This section searches for the strain along [0001] under uniaxial stress that gives BaPbSO (R3m) a volume per atom of 25.30 Å³, with a tolerance of 0.02 Å³. All runs use PBE, as implemented in VASP 6.6.1. Calculations are available only at -2, -1, 0, +1 and +2 %.

A first calculation at 0 % gives 25.06 Å³. Given that stretching a crystal usually gives it more volume and that the present value is too low, the next run uses +2 %. Its result is 25.31 Å³.

This meets the target of 25.30 Å³ within the tolerance, and no further runs are needed. By interpolation, the setting for exactly 25.30 Å³ is about +1.92 %.